This memo reports a search for the biaxial strain in the (0001) plane at which TaN (WC type) has a minimum optical phonon frequency of 431 cm⁻¹, to within 1 cm⁻¹. All runs use SevenNet-0 in SevenNet 0.13.0. Only the following settings can be checked: -1.5, 0, +1.5 and +3 %.

Run 1 was made at 0 % and gave 423 cm⁻¹. A second point is needed to find the direction, as the value is too low. At +3 % it is 416 cm⁻¹. Reversing direction to −1.5 % yields 431 cm⁻¹. The result meets the target (431 cm⁻¹) within tolerance. Search complete.